Finding the pressure that gives YB2 (P6/mmm) a chosen volume per atom

The question here is which pressure sets the volume per atom of YB2 (P6/mmm) to 12.42 Å³, within 0.04 Å³, and we answer it with BLYP calculations in VASP 6.6.1. The available settings are 0, 3, 6 and 12 GPa, and no others.

Our first run uses 12 GPa and returns 11.62 Å³. So far the result is too low, and pressure lowers the volume per atom. The search therefore continues with 3 GPa and obtains 12.21 Å³. A straight line through the two latest results crosses the target near -0.2 GPa. We therefore calculate at 0 GPa, the nearest setting, and get 12.44 Å³. With this value inside the tolerance, no further run is needed.